A target net spin moment per atom among crystals that contain vanadium

Target: a net spin moment per atom of 0.332 μB, within 0.020 μB, among 12 crystals that contain vanadium. Candidates are computed in turn with LAK in VASP 6.6.1. All crystal structures had been relaxed with another method, r2SCAN, before these runs.

The density of states near the Fermi level of every candidate is known from earlier calculations and listed below.

| candidate | structure | DOS within 0.2 eV of the Fermi level (states/eV per atom) |
|---|---|---|
| Ba2TiVO6 | P4/mmm | 0.20 |
| V4CrN5 | I4/m | 0.59 |
| VO2 | rutile | 0.43 |
| VSi4C5 | R3m | 0.10 |
| ZrVN2 | P4/mmm | 0.34 |
| RbV2SbO6 | I-42m | 0.36 |
| TiVO4 | I-4m2 | 0.55 |
| Sr2VO4 | I4/mmm | 0.28 |
| VMnO3 | R3c | 0.60 |
| NbVO4 | Cmmm | 0.24 |
| HfVO4 | R-3m | 0.47 |
| V3Zn | Cu3Au type | 0.69 |

The choice is guided by earlier results for crystals that contain vanadium: a higher density of states near the Fermi level has mostly come with a larger net spin moment per atom. The first candidate, RbV2SbO6, gives 0.200 μB. Since the result falls short of the target, the next candidate is chosen with a higher density of states near the Fermi level. This is VO2, with a density of states near the Fermi level of 0.43 states/eV per atom, and its calculation yields 0.333 μB. This crystal is the one the search was looking for.